Search of films with (001) faces that contain tellurium for a crystal of given electron affinity

I search 8 films with (001) faces that contain tellurium for an electron affinity of 4.15 eV ± 0.04 eV, calculating one candidate after another with PBE in Quantum ESPRESSO 7.5. Earlier calculations supply the following band gaps for the candidates.

```
candidate     crystal structure    film  band gap (eV)
SrTe2(001)                 Pa-3  15.9 Å            1.5
TeO2(001)            P2_12_12_1  17.6 Å            3.0
PdTe2(001)                 Pa-3   6.8 Å            0.2
PbTe(001)             rock salt  13.1 Å            1.1
GeTe(001)                  Pnma   6.4 Å            0.6
SnTe(001)             rock salt  12.8 Å            0.5
RuTe2(001)                 Pa-3  12.9 Å            0.3
K2SnTe3(001)               Cmce   4.4 Å            1.5
```

I rely on a trend from earlier results for films with (001) faces that contain tellurium: those whose band gap is larger mostly have an electron affinity that is smaller. The search begins with TeO2(001), with an electron affinity of 3.96 eV. The result is below the target. Next is SrTe2(001), whose band gap is smaller at 1.5 eV. It gives 3.49 eV. Contrary to the rule of thumb, the result for SrTe2(001) drifted away from the target. The band gap is not the only factor. Since the value falls short, I move to a smaller band gap and choose PdTe2(001) (0.2 eV). The result is 4.69 eV. A linear estimate places the target at about 0.8 eV in band gap. Among the remaining crystals, GeTe(001) (0.6 eV) is nearest. Its result is 4.16 eV. This is the crystal I was looking for, so the search ends here.